Selecting one of the crystals of space group Imm2 by minimum direct gap

Among 12 crystals of space group Imm2, I searched for one with a minimum direct gap within 0.06 eV of 0.56 eV, calculating the candidates one at a time with optB88-vdW in SIESTA 5.4.2.

Earlier calculations give the volume per atom of all candidates, as listed below.

| candidate | volume per atom (Å³) |
|---|---|
| SiGe | 22.454 |
| AlB3N4 | 10.214 |
| Ta2Sn2Pb4O13 | 14.881 |
| Sn2Pb4Sb2O13 | 15.113 |
| Sc3AlN4 | 12.735 |
| Sn2Pb4Bi2O13 | 16.060 |
| Al3B5N8 | 10.469 |
| Si3Ge3N8 | 9.527 |
| Hf3Ge3N8 | 12.407 |
| Sn2Pb4P2O13 | 13.084 |
| Mg2Zn3O5 | 12.241 |
| Mg2Cd3O5 | 14.858 |

I relied on a trend seen in earlier results for crystals of space group Imm2: where the volume per atom is larger, the minimum direct gap mostly falls.

The first candidate is Sn2Pb4P2O13, and its minimum direct gap comes out as 1.17 eV.

Since the result is too high, the next candidate has a larger volume per atom. I chose Sn2Pb4Bi2O13 (16.060 Å³), which gives 1.02 eV.

Too high, so I looked for a larger volume per atom and took SiGe (22.454 Å³). The result is 0.58 eV.

I therefore take this crystal as the answer to the search, after three runs in total.